RbTiPBr2 (P-6m2): determination of the share of Rb replaced by K that yields a target density

The target is a density of 3.41 g/cm³ for RbTiPBr2 (P-6m2), with an accepted deviation of 0.03 g/cm³. The required share of Rb replaced by K is found from a series of PBEsol calculations in VASP. The available settings are limited to 0, 33.3, 66.7 and 100 %, and no runs are possible at other values.

Starting at 66.7 %, the first result is 3.46 g/cm³. Because a single run gives no indication of how the setting should be changed to lower the value, a second run is performed at 33.3 %. The result is 3.59 g/cm³. The value moved away from the target. The setting is therefore changed in the opposite direction, to 100 %, where 3.33 g/cm³ is obtained. Neither 66.7 % nor 100 % gives a result within the tolerance, although the target of 3.41 g/cm³ lies between their results and no setting exists between them. The nearest result is 3.46 g/cm³, obtained for 66.7 %. By straight-line interpolation, the target would be reached at about 80 %.

All runs described above are listed in the table below in the order in which they were carried out.

| share replaced (%) | density (g/cm³) |
|---|---|
| 66.7 | 3.46 |
| 33.3 | 3.59 |
| 100 | 3.33 |